The task is to find, among 9 crystals of space group C222 that contain phosphorus, one whose formation energy equals -0.2968 eV/atom within 0.0100 eV/atom. Calculations with PET-OMat-S in UPET are done one candidate at a time. Each candidate's mean nearest-neighbour distance is available from earlier calculations. These values appear in the table that follows.

| candidate | mean nearest-neighbour distance (Å) |
|---|---|
| In3AsP2 | 2.60 |
| In2SbP | 2.84 |
| Al6AsP5 | 2.39 |
| Ga6AsP5 | 2.39 |
| Al4Cu2AsPSe4 | 2.41 |
| Al3As2P | 2.43 |
| AlGaIn4As2P4 | 2.51 |
| AlGa5P6 | 2.38 |
| In6AsP5 | 2.59 |

The choice is guided by a trend. For crystals of space group C222 that contain phosphorus, those with a larger mean nearest-neighbour distance mostly show a higher formation energy.

The first candidate is AlGa5P6. Its formation energy comes out as -0.4560 eV/atom. Too low. We move to a larger mean nearest-neighbour distance and select AlGaIn4As2P4, with 2.51 Å. There the value is -0.2968 eV/atom. This crystal meets the requirement, and the search ends.